Target maximum zone-centre phonon frequency without LO shift for Y2PF3 (Cmmm) and the pressure that gets there

The question is at what pressure the maximum zone-centre phonon frequency without LO shift of Y2PF3 (Cmmm) reaches 557.41 cm⁻¹, to within 3.00 cm⁻¹. It is answered by calculations with PBEsol in GPAW. For reference, the available settings are 0, 2, 4 and 6 GPa, and no others.

Starting at 0 GPa, the result is 513.45 cm⁻¹. As the opening run used the end-most setting and the result was too low, the search can only go one way from here. 2 GPa gave 535.43 cm⁻¹.

A straight line through the last two runs reaches the target at about 4.0 GPa. The nearest setting available is 4 GPa, which gives 555.51 cm⁻¹. That is within the tolerance of the target, so the search stops here after three runs.

Full list of runs, earliest at the top:

```json
[
  {"pressure (GPa)": 0, "max. phonon at Γ, no LO shift (cm⁻¹)": 513.45},
  {"pressure (GPa)": 2, "max. phonon at Γ, no LO shift (cm⁻¹)": 535.43},
  {"pressure (GPa)": 4, "max. phonon at Γ, no LO shift (cm⁻¹)": 555.51}
]
```